To find which of 12 crystals of space group P2_1 that contain nitrogen has a band gap of 3.615 eV within 0.100 eV, calculations with HSE06@PBE in GPAW 26.7.0 were carried out candidate by candidate. The crystal structures had previously been relaxed with PBEsol.

The following table gives the known mean atomic mass of every candidate.

```
candidate  mean atomic mass (u)
YAlGaN3                    37.9
Mg2SiGeN4                  25.7
AlGaInN3                   42.3
MgZnSi2N4                  25.2
Zn2SiGeN4                  35.9
Zn3WN4                     54.5
ZnH4SeN2                   22.0
GeCN2O                     25.7
ZnH4SN2                    16.2
AlInBN3                    32.4
AlNO4                      17.5
Cd2SiGeN4                  47.7
```

For crystals of space group P2_1 that contain nitrogen, earlier results indicate that the band gap is mostly smaller where the mean atomic mass is higher. This was taken into account when the candidates were chosen.

First, AlNO4 was calculated, yielding a band gap of 7.618 eV.

As the value exceeded the target, Cd2SiGeN4, whose mean atomic mass is higher at 47.7 u, was calculated next and gave 2.551 eV.

A straight line through the last two results places the target at a mean atomic mass of about 41.4 u. Of the remaining candidates, AlGaInN3 comes nearest (42.3 u), and it gave 2.863 eV.

By a linear estimate from the two latest results, the target corresponds to a mean atomic mass of about 29.3 u. The closest remaining candidate, AlInBN3 at 32.4 u, yielded 3.580 eV.

At 3.580 eV, the result for AlInBN3 meets the target, and the search was concluded after four runs.